# Determination of the strain along [100] under uniaxial stress at which Mo10Si3Ge3 (Fmm2) attains a specified mean nearest-neighbour distance

The task is to find the strain along [100] under uniaxial stress at which Mo10Si3Ge3 (Fmm2) has a mean nearest-neighbour distance of 2.5286 Å, to within 0.0005 Å. The answer is sought through PBE calculations in GPAW 26.7.0. Runs can be performed only at -3.6, -2.4, -1.2 and 0 %.

The first calculation, at 0 %, yields 2.5396 Å. The value so far is too high. Since stretching a crystal usually moves its atoms apart, the next setting is -2.4 %, which gives 2.5324 Å. The straight line through the two most recent results meets the target at about -3.7 %. The nearest possible setting is -3.6 %, and it gives 2.5288 Å. That result lies within the tolerance, and the search is complete.

The runs described above are listed below in the order in which they were carried out.

| strain (%) | mean nearest-neighbour distance (Å) |
|---|---|
| 0 | 2.5396 |
| -2.4 | 2.5324 |
| -3.6 | 2.5288 |